Search of crystals that contain oxygen for a wanted band gap

It was to be found which of 12 crystals that contain oxygen reaches a band gap of 2.0 eV, within 0.1 eV. For this, the candidates were calculated one at a time with LDA, using Elk. Structural relaxation had been carried out beforehand with r2SCAN. Below, each candidate is given with its mean atomic mass, which was known in advance.

```
candidate         structure  mean atomic mass (u)
ZrNbPb2O6             Fm-3m                    69
Sc3ZnO                Pm-3m                    43
Sc3InO                Pm-3m                    53
Ba2CuO3                Immm                    64
NbAlO4                P-4m2                    31
TaPbNO2              P4/mmm                    87
SiPbO3     cubic perovskite                    57
LuGaO3                  R3m                    59
Na3ClO                Pm-3m                    24
MgO               rock salt                    20
Ca3PbO                Pm-3m                    69
LaGaO3                 R-3c                    51
```

Earlier results for crystals that contain oxygen show that those with a higher mean atomic mass mostly have a smaller band gap, and this was used to guide the choice of candidates. For MgO, the first candidate, the band gap came out as 4.7 eV. Too high a result was obtained, and the next candidate, Sc3InO, was picked for its higher mean atomic mass of 53 u. Its result is 0.0 eV. By a linear estimate through the last two results, the target lies at a mean atomic mass of about 39 u. Among the remaining candidates, Sc3ZnO is closest, at 43 u, and gave 0.0 eV. Too low a result was obtained, and the next candidate, Na3ClO, was picked for its lower mean atomic mass of 24 u. Its result is 2.0 eV. This crystal is therefore the one that was looked for, and the search was ended there.